The question is at which share of P replaced by As the Young's modulus of GaIn3P4 (Amm2) reaches 74.3 GPa, within 0.9 GPa. Calculations with PBEsol in the unnamed code answer it. Calculations are available only at 0, 25, 50, 75 and 100 %.

The search starts at 50 %. The result is 81.3 GPa. The result is above the target. A single run gives no direction. So a second run follows at 25 %, and it gives 86.9 GPa. By a linear estimate, the target lies at about 81 %. We take the nearest available setting, 75 %. The result is 76.5 GPa. The value moved toward the target without reaching it. The search continues in the same direction at 100 %. It yields 73.7 GPa. The result falls inside the tolerance. The search is complete.